Goal: find the thickness of a film with (110) faces at which InAs (rock salt) has a surface energy of 0.587 J/m² within 0.002 J/m², using r2SCAN+SOC calculations in the unnamed code. Runs are possible only at 4, 8, 12 and 16 Å.

Starting at 4 Å yields 0.457 J/m².

Starting from an extreme setting gave a value that was too low. That leaves settings on one side only, and 8 Å comes next, with a result of 0.545 J/m².

Since the last step fell short, the next run goes further, to 12 Å, and gives 0.587 J/m².

This falls within the tolerance, so the search for 0.587 J/m² ends with three runs.